A search over crystals of four elements for a chosen minimum direct gap

In this exercise we look among 8 crystals of four elements for one with a minimum direct gap of 1.260 eV, within 0.040 eV. The minimum direct gap is calculated for one candidate at a time with PBEsol+D3 in PySCF. The crystal structures used here had been relaxed beforehand with PBEsol. To guide the choice, the table below lists the mean atomic mass of each candidate, which is already known.

| candidate | structure | mean atomic mass (u) |
|---|---|---|
| Cd5TeSe2S2 | I-4m2 | 91.2 |
| AlBSbAs | R3m | 58.6 |
| ZnGa4CdO8 | F-43m | 41.8 |
| BiSbTe2S | Pm | 123.6 |
| Zn4TeSe2S | P3m1 | 72.4 |
| AlBBiAs | R3m | 80.4 |
| Al2GaAs2P | P3m1 | 50.8 |
| Zn3TeSeS | P3m1 | 72.5 |

Since earlier results for crystals of four elements show that those with a higher mean atomic mass mostly have a smaller minimum direct gap, we let the mean atomic mass guide our choice.

The calculation for Zn4TeSe2S, our first candidate, yields 0.268 eV. The result lies below the target. Following the rule of thumb, we pick a crystal whose mean atomic mass is lower, namely ZnGa4CdO8 (41.8 u), and obtain 1.944 eV. A straight line through the last two results puts the target at a mean atomic mass of about 54.3 u. Of the candidates left, Al2GaAs2P is closest, at 50.8 u. It gives 1.349 eV. A straight line through the last two results puts the target at a mean atomic mass of about 52.1 u. Nearest remaining: AlBSbAs (58.6 u), which gives 1.252 eV. That makes this crystal the one sought, and no further candidates need to be checked.